Setting the strain along a shortest lattice vector under uniaxial stress for a target minimum optical phonon frequency in C (single layer)

At which strain along a shortest lattice vector under uniaxial stress does the minimum optical phonon frequency of C (single layer) reach 752 cm⁻¹, to within 1 cm⁻¹? Calculations with GFN1-xTB in tblite answer the question. The available runs cover -3, -1.5, 0, +1.5 and +3 % and nothing in between.

At 0 %, the first calculation yields 767 cm⁻¹. The value is above the target. One point gives no direction, so we try +1.5 % next and get 773 cm⁻¹. Drawing a straight line through the last two points puts the target near −3.8 %. The closest setting we can use is −3 %, and it yields 752 cm⁻¹. This result falls inside the tolerance, and the search stops here.